Which of 11 crystals that contain vanadium has a formation energy of −2.85 eV/atom, within 0.06 eV/atom? The search answers this by calculating one candidate at a time with PBEsol in GPAW.

The mean nearest-neighbour distance of each candidate is known from earlier calculations. The table lists these values.

| candidate | structure | mean nearest-neighbour distance (Å) |
|---|---|---|
| ZrVGe4 | F222 | 2.64 |
| TiVAl2 | P4/mmm | 2.71 |
| VNi3 | I4/mmm | 2.46 |
| HfTaVC2 | R3m | 2.15 |
| ZrTi3V2N6 | Pmm2 | 2.08 |
| VAlSe2O2 | Cmmm | 2.05 |
| VW | I4_1/amd | 2.66 |
| VC | P6_3/mmc | 2.09 |
| Na4VSiF12 | R-3m | 1.97 |
| VPtSi | half-Heusler | 2.50 |
| Ta3VWC5 | Imm2 | 2.17 |

Within crystals that contain vanadium, the formation energy is mostly higher where the mean nearest-neighbour distance is larger. This rule from earlier results directs the search. A first calculation for VW yields a formation energy of −0.06 eV/atom. This result is too high. A crystal with a smaller mean nearest-neighbour distance is therefore next. This is Na4VSiF12, with a mean nearest-neighbour distance of 1.97 Å. It gives −2.89 eV/atom. The target of −2.85 eV/atom is reached within the tolerance. This crystal is the answer, found after two runs.